Using UPET with PET-OMAD-S, we change the biaxial strain in the (001) plane for WSiGe (Pm) until its in-plane stress lies within 0.90 GPa of 4.50 GPa. You can run the calculation at -2, -1, +1 and +2 %, but at no other setting.

A first calculation at -2 % yields -10.43 GPa. The value so far is too low. Since more stretching needs more tensile stress, the next setting is -1 %, which gives -4.99 GPa. A straight line through the last two runs reaches the target near +0.7 %. The nearest available setting is +1 %, which gives 4.44 GPa. That meets the target 4.50 GPa within the tolerance. Search complete after three runs.